This section seeks, among 12 crystals of space group Cmmm, one whose density is 5.7 g/cm³ within 0.2 g/cm³. Each candidate is calculated in turn with PBE in VASP.

Listed below is the mean atomic mass of each candidate, which is already known.

```
candidate  mean atomic mass (u)
RuSi3                      46.3
ZrNb2N4                    47.6
Rh                        102.9
Nb2Te2S                    94.6
AsSe4                      78.2
GaIn3SbN                   91.7
In4Sb                     116.2
Sn3P4                      68.6
Pr2B                       97.5
W3Mo                      161.9
ScAsSe4                    72.6
TiSiTe4                    97.7
```

As earlier results for crystals of space group Cmmm show, those with a higher mean atomic mass tend to have a higher density, which serves as a guide in choosing candidates. A first calculation for Sn3P4 yields 4.5 g/cm³. With the value too low, AsSe4 follows, having a higher mean atomic mass of 78.2 u. It gives 5.6 g/cm³. The tolerance is satisfied, which identifies this crystal as the one the search was looking for.